# Notes on strain along [111] under uniaxial stress and the target mean nearest-neighbour distance of LaAlO3 (cubic perovskite)

Question: at which strain along [111] under uniaxial stress does the mean nearest-neighbour distance of LaAlO3 (cubic perovskite) reach 2.0546 Å, within 0.0007 Å? Calculations with SCAN in GPAW 26.7.0 are used to find out. Calculations are limited to -1.6, -0.8, 0, +0.8 and +1.6 %.

Run 1, at 0 %, yields 2.0525 Å. So far the value is too low. Known from physics: stretching a crystal usually moves its atoms apart. Next run uses +0.8 % and gives 2.0543 Å. Target reached, and the search ends after two runs.